# Selecting a crystal by ionisation energy from among films with (11-20) faces that contain selenium

This workflow searches 12 films with (11-20) faces that contain selenium for an ionisation energy of 4.356 eV, accepting results within 0.030 eV. Each candidate is calculated in turn with PBEsol in VASP.

Each candidate's mean nearest-neighbour distance has already been calculated. The values are summarised in the table below.

| candidate | crystal structure | film | mean nearest-neighbour distance (Å) |
|---|---|---|---|
| Mg3Hg2SeS4(11-20) | R3m | 6.2 Å | 2.441 |
| Zn4CdSe5(11-20) | R3m | 4.0 Å | 2.389 |
| Cd2TeSe(11-20) | P3m1 | 4.4 Å | 2.614 |
| MgPbSe2(11-20) | R-3m | 6.1 Å | 2.722 |
| MgZnSeS(11-20) | P3m1 | 7.9 Å | 2.357 |
| MgSe(11-20) | wurtzite | 4.2 Å | 2.504 |
| Zn3SeS2(11-20) | P3m1 | 5.8 Å | 2.291 |
| HgSe(11-20) | wurtzite | 6.5 Å | 2.603 |
| ZnCdSe2(11-20) | R3m | 6.2 Å | 2.453 |
| Zn2BeSeS2(11-20) | P3m1 | 7.5 Å | 2.193 |
| ZnCd4Te4Se(11-20) | R3m | 6.7 Å | 2.668 |
| Mg5SeS4(11-20) | R3m | 6.0 Å | 2.400 |

Earlier results for films with (11-20) faces that contain selenium show that those with a larger mean nearest-neighbour distance mostly have a lower ionisation energy, and this guides the choice of the next candidate.

We begin with Cd2TeSe(11-20), which gives 5.719 eV.

As the value exceeds the target, a crystal with a larger mean nearest-neighbour distance is chosen next. This is MgPbSe2(11-20), at 2.722 Å, and the result is 4.354 eV.

As this falls within the tolerance, the search ends with this crystal after two runs.